**Controlling the density of AlGa5Sb6 (P3m1) with the pressure**

The task is to find the pressure that gives AlGa5Sb6 (P3m1) a density of 5.525 g/cm³ within 0.030 g/cm³. Each run is a MACE-MPA-0 calculation in MACE. Runs are restricted to the following settings: 0, 1.5, 3, 4.5 and 6 GPa.

A first calculation at 0 GPa returns 5.130 g/cm³. So far the value is too low. The next setting follows from the fact that pressure raises the density, which points to 1.5 GPa. Its result is 5.277 g/cm³. A straight line through the last two runs reaches the target at about 4.0 GPa. The nearest available setting is 4.5 GPa, which gives 5.533 g/cm³. That is within the tolerance, so the search stops here.

The runs from the description above, listed in the order they were done:

```json
[
  {"pressure (GPa)": 0, "density (g/cm³)": 5.130},
  {"pressure (GPa)": 1.5, "density (g/cm³)": 5.277},
  {"pressure (GPa)": 4.5, "density (g/cm³)": 5.533}
]
```